Here we search for one setting. What pressure brings the change in volume per atom of NaI (rock salt) to −2.56 %? We accept any result within 0.30 %. The runs use VASP 6.6.1 with PBEsol. The available settings are 0.5, 1, 1.5 and 2 GPa. No values in between can be computed here.

First try: 2 GPa. This gives −8.72 %. The first run sat at the edge of the available settings. Its result was too low, so every remaining candidate lies on one side. We try 1 GPa and get −4.90 %.

From a straight line through the last two results, we expect the target near 0.39 GPa. The nearest setting on offer is 0.5 GPa. There we get −2.64 %. That does it. The setting 0.5 GPa gives −2.64 %, which meets the target of −2.56 %, after three runs.